# Solving for the strain along [0001] under uniaxial stress at which YSc (WC type) reaches a target Fermi velocity

Task: find the strain along [0001] under uniaxial stress that brings the Fermi velocity of YSc (WC type) to 2.55 ×10⁵ m/s. The result may deviate by 0.01 ×10⁵ m/s. We compute with PBEsol in VASP. We can run the calculation at -0.75, 0, +0.75 and +1.5 %, and at no other setting.

We start at 0 %. The result is 2.61 ×10⁵ m/s. The value lies above the target. The direction is not yet known. So we try +0.75 %, which gives 2.55 ×10⁵ m/s. The target of 2.55 ×10⁵ m/s is met within the tolerance. The search stops here.